I wanted the biaxial strain in the (100) plane at which Pt7IrSi8 (Pm) has a strain normal to the plane of 3.115 %, to within 0.300 %. To find it, I ran r2SCAN in VASP. I have -3, -1.5, +1.5 and +3 % to choose from when setting up runs, and nothing in between.

At -1.5 % the result is 1.394 %. The result so far is too low. Since a crystal that is stretched in a plane usually gets thinner across it, I moved to -3 %, which gives 2.957 %. This lies within the tolerance, which ends the search after two runs.